### Finding the pressure at which BaFe2P2 (I4/mmm) reaches a target density

For BaFe2P2 (I4/mmm), we searched for the pressure yielding a density of 6.011 g/cm³ within 0.030 g/cm³, with each run calculated at the PET-OMat-S level in UPET 0.3.1. Runs can be carried out only at 0, 2.5, 5 and 10 GPa, with no intermediate settings.

We began at 10 GPa, which yields 6.284 g/cm³. So far the value is too high. It is known that pressure raises the density, and the search therefore continues with 2.5 GPa, for which we obtain 5.855 g/cm³. The linear estimate based on the last two runs is about 5.2 GPa, and the closest setting that can be used, 5 GPa, gives 6.018 g/cm³. The result lies close enough to 6.011 g/cm³ to fall within the tolerance, and no further runs are needed.